# Setting the biaxial strain in the (10-10) plane for a target density in TiTaNbC3 (P3m1)

The task is to find the biaxial strain in the (10-10) plane at which TiTaNbC3 (P3m1) has a density of 8.80 g/cm³, within 0.01 g/cm³. Calculations with MACE-MPA-0, run in MACE 0.3.16, provide the answer. The available runs cover 0, +0.75, +1.5 and +2.25 % and nothing in between.

We start at 0 % and obtain 9.07 g/cm³.

The value so far is too high. Since stretching a crystal usually lowers its density, the next setting to try is +0.75 %, which gives 8.98 g/cm³.

The last two results, joined by a straight line, suggest about +2.25 %. At +2.25 %, the nearest setting on offer, the value is 8.80 g/cm³.

The value meets the target of 8.80 g/cm³ within the tolerance. The search is complete after three runs.

For reference, the runs appear below in the sequence in which they were made.

\begin{tabular}{lr}
\hline
strain (\%) & density (g/cm³) \\
\hline
0 & 9.07 \\
0.75 & 8.98 \\
2.25 & 8.80 \\
\hline
\end{tabular}